The minimum direct gap of ZnTe (wurtzite) as a function of thickness of a film with (10-10) faces

At what thickness of a film with (10-10) faces is the minimum direct gap of ZnTe (wurtzite) equal to 1.59 eV, within 0.03 eV? We settle this with PBE calculations in GPAW. Keep in mind that the runs are limited to 3.8, 7.5, 11.3 and 15.1 Å.

The first run, at 7.5 Å, gives 1.75 eV. Too high so far. A second run at 15.1 Å, to learn the direction, gives 1.48 eV. With the target enclosed by 7.5 Å and 15.1 Å, we pick 11.3 Å from between them and get 1.59 eV. This is within the tolerance, and no further runs are needed.